At which biaxial strain in the (0001) plane does the volume per atom of K6ZnSe4 (P6_3mc) reach 32.803 Å³, within 0.050 Å³? Calculations with PET-OMat-S in UPET answer this. Only the values -1.5, -0.75, 0, +0.75 and +1.5 % can be sampled in the calculations.

We start at +0.75 %. The result is 33.651 Å³. The value so far is too high. We know that stretching a crystal usually gives it more volume. The next run therefore used 0 %. It gave 33.382 Å³.

A linear estimate from the last two runs puts the target near -1.61 %. The closest setting is -1.5 %. It gives 32.832 Å³. The result is within the tolerance, so the search stops. In total we made three runs.